Calculations with CHGNet 0.3.0+D3(BJ), performed in the chgnet package, are used to determine the pressure at which ZrAl2PbO6 (I-42m) attains a mean nearest-neighbour distance of 1.9625 Å, within 0.0020 Å. Calculations can be carried out only at the following settings: 0, 5, 10, 15 and 20 GPa.

A first calculation at 0 GPa gives a value of 2.0000 Å. At this stage the result was too high. It is known that pressure usually brings the atoms closer together. Accordingly, the search moved to 5 GPa, where the calculated value was 1.9870 Å.

A straight line through the last two runs reaches the target at about 14.4 GPa. The nearest available setting, 15 GPa, gives 1.9634 Å. This result lies within the tolerance, and the search ended.